# Selecting among crystals of space group I4mm by Fermi velocity

We look among 12 crystals of space group I4mm for one with a Fermi velocity of 4.066 ×10⁵ m/s, to within 0.060 ×10⁵ m/s. Each candidate is calculated separately with PBE in SIESTA. Before these calculations, all structures had been relaxed with PBEsol.

The candidates and their known mean atomic mass are listed below.

\begin{tabular}{lr}
\hline
candidate & mean atomic mass (u) \\
\hline
YNbPd & 96.1 \\
CoRhRu & 87.6 \\
CoNiCu & 60.4 \\
AlFeMo & 59.6 \\
ZrHfCu & 111.1 \\
FeCoNi & 57.8 \\
CoNiPd & 74.7 \\
AlCoAg & 64.6 \\
ZrTaCu & 111.9 \\
AlCoNi & 48.2 \\
CoNiRu & 72.9 \\
CoIrRu & 117.4 \\
\hline
\end{tabular}

For crystals of space group I4mm, previous results indicate that the Fermi velocity mostly rises with the mean atomic mass: a higher mean atomic mass tends to mean a higher Fermi velocity. The choice of candidate follows this trend.

The calculation for CoRhRu, our first candidate, returns 3.757 ×10⁵ m/s. Too low. We move to a crystal with a higher mean atomic mass, namely YNbPd (96.1 u), which gives 2.630 ×10⁵ m/s. The rule of thumb failed for YNbPd, whose result moved away from the target. Mean atomic mass is only part of the picture, and the search goes on. To bring the value up toward the target, we try a higher mean atomic mass. CoIrRu, at 117.4 u, gives 4.035 ×10⁵ m/s. This crystal falls within the tolerance of the target, so the search ends with it.